Films with (11-20) faces: a search by surface energy

The task is to find, among 12 films with (11-20) faces, a crystal whose surface energy is 2.3 J/m² within 0.1 J/m². I run MACE-MPA-0 in MACE 0.3.16 for one candidate after another.

Before starting, I list the mean nearest-neighbour distance of the candidates, which earlier calculations have already provided.

| candidate | crystal structure | film | mean nearest-neighbour distance (Å) |
|---|---|---|---|
| MnFeNiPt(11-20) | R3m | 5.3 Å | 2.487 |
| HgCdTe2(11-20) | P3m1 | 7.0 Å | 2.818 |
| HfNbCrN3(11-20) | P3m1 | 7.9 Å | 2.082 |
| BaAgAs(11-20) | P6_3/mmc | 4.5 Å | 2.837 |
| Ga4SbAsP2(11-20) | R3m | 6.1 Å | 2.397 |
| WN(11-20) | WC type | 11.5 Å | 2.116 |
| ZnSnN2(11-20) | P-6m2 | 5.4 Å | 2.094 |
| PtSn(11-20) | NiAs type | 6.2 Å | 2.713 |
| LaBiS3(11-20) | P3m1 | 9.2 Å | 2.683 |
| AlGa2N3(11-20) | P3m1 | 7.9 Å | 1.883 |
| AlGa2P2N(11-20) | P3m1 | 7.3 Å | 2.124 |
| AlGa2AsP2(11-20) | P3m1 | 7.9 Å | 2.362 |

In earlier results for films with (11-20) faces, the mean nearest-neighbour distance and the surface energy mostly move in opposite directions: a larger mean nearest-neighbour distance usually means a lower surface energy. I let this guide the search.

I start with PtSn(11-20). The calculation gives 0.9 J/m².

I need a higher value, so I go to a crystal with a smaller mean nearest-neighbour distance. For WN(11-20), with 2.116 Å, I get 2.3 J/m².

This is the crystal I was looking for, so the search ends after two runs.